This part searches for a value of the biaxial strain in the (001) plane that brings the density of LaHO2 (P2_1/m) to 5.58 g/cm³. Results within 0.02 g/cm³ count as a match. The method is PET-MAD-S 1.6, and the program is UPET. Runs are possible only at the following settings: -4.5, -3, -1.5 and 0 %.

The search begins at 0 %. Here the result is 5.34 g/cm³. So far the result is too low. Since stretching a crystal usually lowers its density, the next setting should be −3 %. The run with −3 % gives 5.52 g/cm³. A straight line through the last two runs reaches the target at about −4.0 %. The nearest available setting is −4.5 %. It gives 5.62 g/cm³. The settings −4.5 % and −3 % are neighbours. The target of 5.58 g/cm³ lies between their results. Neither result is within the tolerance. The closest one is −4.5 %, with 5.62 g/cm³. A straight line between the two results reaches the target at about −3.9 %.

The runs described so far are listed below. The first run is at the top.

\begin{tabular}{lr}
\hline
strain (\%) & density (g/cm³) \\
\hline
0 & 5.34 \\
-3 & 5.52 \\
-4.5 & 5.62 \\
\hline
\end{tabular}